At what pressure does the lattice parameter a of HgTe (zinc blende) reach 6.3318 Å, within 0.0200 Å? We answer this with optB88-vdW calculations in SIESTA. The calculations can be done at 0, 2, 4 and 8 GPa. No other settings are available.

Our first setting is 0 GPa. It gives 6.5477 Å. The last value was too high. Since pressure usually shortens the lattice parameters, the right move is toward 4 GPa. The result there is 6.4000 Å. That step went the right way, but not far enough. The next run is at 8 GPa, further on. It gives 6.2886 Å. Here the search ends without a match. Between the neighbouring settings 4 GPa and 8 GPa, the results bracket 6.3318 Å. Neither is close enough. The closer one is 8 GPa, at 6.2886 Å. A straight-line estimate puts the target at roughly 6.4 GPa.